## Screening of films that contain boron for a target electron affinity

Among 11 films that contain boron, a crystal with an electron affinity of 5.8 eV within 0.1 eV is sought. The electron affinity is calculated for one candidate at a time, with PBE0@PBE in GPAW. The geometries used here were obtained from an earlier relaxation with PBEsol. For each candidate, the band gap has been obtained in earlier calculations. The values are as follows.

```
candidate           crystal structure                    film  band gap (eV)
Al2GaBSb2As2(010)                  Cm                  10.0 Å           1.91
Ga2BN3(10-10)                       –   8 Å, B at the surface           4.03
Sr2MgB2O6(100)                   C2/m                   7.9 Å           5.53
In2BN3(110)                         –  11 Å, B at the surface           1.38
BN(10-10)                           –   9 Å, B at the surface           5.95
AlBN2(100)                     Pmn2_1                   7.1 Å           4.83
Al3In2B5N10(11-20)                  –  7 Å, In at the surface           2.47
Ga5B2N7(110)                        –  11 Å, B at the surface           3.32
AlBAs2(11-20)                     R3m                   3.7 Å           2.90
Al2B3SbN6(11-20)                    –  9 Å, Sb at the surface           4.97
AlGaB2N4(010)                      Cm                   4.2 Å           3.50
```

For films that contain boron, earlier results indicate that the electron affinity is mostly smaller where the band gap is larger. Candidates are chosen accordingly.

The electron affinity of AlGaB2N4(010), taken first, comes out as 3.2 eV. With the result too low, In2BN3(110) is calculated next, as its band gap of 1.38 eV is smaller. The value obtained is 5.8 eV. The target of 5.8 eV is met, so this is the crystal that was looked for.